# Finding the right formation energy among crystals that contain aluminium

The task is to find, among 13 crystals that contain aluminium, one with a formation energy of -0.557 eV/atom, give or take 0.090 eV/atom. Candidates are calculated one by one with PET-MAD-S 1.6+D3(BJ) in UPET.

For every candidate, the mean atomic mass is known in advance:

```
candidate	structure	mean atomic mass (u)
Al8Se7S	P3m1	50.0
AlGa4InAs6	P3m1	72.5
Al3GaIn2N6	P31m	38.7
Sc3Al2N5	I4/mmm	25.9
AlAuF4	Cmmm	50.0
ScAlGaN3	I4mm	30.6
Al3GaIn2N6	Cm	38.7
AlB3N4	Imm2	14.4
KAl2AgF8	Cmmm	29.4
AlGa2As3	Cmc2_1	65.2
ScAlN2	P-6m2	25.0
InAlN2	Cm	42.5
AlGa5P6	Cm	46.8
```

Looking at earlier results for crystals that contain aluminium, a higher mean atomic mass generally comes with a higher formation energy. This trend, limited to crystals that contain aluminium, shapes the search.

Beginning with InAlN2, we obtain a formation energy of -0.855 eV/atom. Too low, so we turn to a higher mean atomic mass, choosing AlGa5P6 (46.8 u), which gives -0.551 eV/atom. This crystal is the one the search set out to find.